This search covers 15 crystals of three elements. The goal is a density of 5.20 g/cm³ within 0.10 g/cm³, and we calculate candidates one at a time using PBE+D3(BJ) in CP2K 2026.2.

The mean atomic mass of each candidate is known beforehand and is shown below.

```
candidate                   mean atomic mass (u)
Li7InO4 (Pmmm)                                19
CsHgBr3 (cubic perovskite)                   115
Zn2SeS (R3m)                                  60
SnSeS (Imma)                                  77
KBiO3 (cubic perovskite)                      59
Ga2SeS (P-3m1)                                63
MgZn5O6 (P3m1)                                37
Si4GeC3 (P-43m)                               28
SiGeO4 (C2)                                   27
GaSbP2 (P-4m2)                                63
CsAuF2 (R-3m)                                 92
K3TeF (Pm-3m)                                 53
Al5InN6 (Cm)                                  28
AlInP2 (P-4m2)                                51
Sr2Al5Ga3 (P2)                                52
```

In earlier results for crystals of three elements, the ones whose mean atomic mass is higher mostly have a density that is higher, so the mean atomic mass is a useful guide here.

1. The search begins with K3TeF. Its density is 3.06 g/cm³.
2. That is too low, so a crystal with a higher mean atomic mass is next: CsAuF2, whose mean atomic mass is 92 u. It gives 7.51 g/cm³.
3. The linear estimate from the last two results is a mean atomic mass of about 72 u. We take SnSeS, at 77 u the nearest one left, and get 5.04 g/cm³.

We are closing this search with no hit. Judging by the results so far and the rule we searched by, the mean atomic mass of the wanted crystal should lie between 77 u and 92 u. None of the untried candidates has a mean atomic mass in that interval. The closest was SnSeS, with 5.04 g/cm³.